### Finding the strain along [100] under uniaxial stress at which ZnSnS2 (Pm) reaches the wanted volume per atom

My goal was a volume per atom of 26.31 Å³ for ZnSnS2 (Pm), within 0.03 Å³, by adjusting the strain along [100] under uniaxial stress. I did the calculations in the unnamed code at the rVV10 level. Any run I do has to be at one of -1, 0, +1 and +2 %, as no other settings are possible.

My first run, at −1 %, gave 25.78 Å³. The value so far was too low. Since stretching a crystal usually gives it more volume, I knew which side to go to, and the next run at 0 % gave 25.96 Å³. From a linear estimate based on the last two results, the target should lie near +1.9 %. I ran the closest available setting, +2 %, and got 26.30 Å³. That falls within the tolerance, so I did not need further runs. It took three runs in all.